Target lattice parameter c for Ca2ZrSnO6 (P4/mmm): search over pressure

The pressure is sought at which Ca2ZrSnO6 (P4/mmm) has a lattice parameter c of 8.135 Å, to within 0.008 Å. The lattice parameter c is calculated with PBE using GPAW 26.7.0. Runs can be performed at 0, 2.5, 5, 7.5 and 10 GPa, and at no other setting.

Starting at 10 GPa, the calculation returns 7.990 Å. It is known that pressure usually shortens the lattice parameters. As the value was too low, the search moved to 5 GPa, and the result was 8.060 Å. A linear estimate based on the last two runs points to about -0.4 GPa, and the nearest available setting, 0 GPa, yields 8.140 Å. The deviation from the target is within the tolerance. The search therefore ends.